Among 8 crystals that contain gallium, you look for a longitudinal speed of sound of 4.54 km/s, with a tolerance of 0.10 km/s. The calculations run one by one in MACE 0.3.16 with MACE-MPA-0.

The table below lists the volume per atom of each candidate, taken from earlier calculations.

| candidate | structure | volume per atom (Å³) |
|---|---|---|
| AlGaIn4Sb6 | Pm | 33.9 |
| GaP | R-3m | 20.6 |
| GaB6As | C2 | 10.8 |
| Ga3InSb4 | P-43m | 31.4 |
| LaAl2GaO6 | R3 | 10.7 |
| Ga4SiGeS2 | I-4 | 22.3 |
| Sc2Ga2SiO8 | C2/m | 11.9 |
| YGa2InO6 | P-3m1 | 12.4 |

The choice follows a trend from earlier results for crystals that contain gallium. Where the volume per atom is larger, the longitudinal speed of sound is mostly lower. The search begins with GaB6As. The calculation yields a longitudinal speed of sound of 6.26 km/s. The value is too high. Next is Ga4SiGeS2, whose volume per atom of 22.3 Å³ is larger, and the result is 4.76 km/s. Since the value exceeds the target, Ga3InSb4 comes next, with a larger volume per atom of 31.4 Å³. It gives 3.81 km/s. After three runs, the search stops. The results and the search rule put the volume per atom of the wanted crystal between 22.3 Å³ and 31.4 Å³. No untried candidate falls in this window, so the search returns no crystal. Of all results, Ga4SiGeS2 comes closest, with 4.76 km/s.